Finding the biaxial strain in the (001) plane that gives HfTi3Se8 (C2/m) the wanted density

Question: at which biaxial strain in the (001) plane does HfTi3Se8 (C2/m) reach a density of 5.833 g/cm³, to within 0.008 g/cm³? The answer comes from PET-MAD-S 1.6 calculations run in UPET. The available runs cover -0.75, 0, +0.75 and +1.5 %, and nothing in between or beyond.

The search begins at 0 %, with a result of 5.780 g/cm³.

So far the result is too low. We know that stretching a crystal usually lowers its density, so the search moves to -0.75 %. That run gives 5.837 g/cm³.

This lands within the tolerance around the target of 5.833 g/cm³, so no further runs are needed.